**The pressure that gives Pd (fcc) a chosen Fermi velocity**

For Pd (fcc), the Fermi velocity depends on pressure. The aim is a value of 2.90 ×10⁵ m/s, within 0.01 ×10⁵ m/s. The calculations are done with PBE+SOC in SIESTA 5.4.2. The structures came from an earlier relaxation. That relaxation used PBEsol. The settings at which a calculation may be performed are restricted to 0, 2, 4, 6 and 8 GPa.

The first result is 2.80 ×10⁵ m/s. It comes from the run at 0 GPa.

An end setting was tried first, and the value was too low. The remaining settings all lie on one side of it. Next comes 2 GPa, which gives 2.83 ×10⁵ m/s.

Draw a straight line through the last two results. It meets the target near 6.7 GPa. The closest setting is 6 GPa, which gives 2.90 ×10⁵ m/s.

This result is within the tolerance. In total the search used three runs.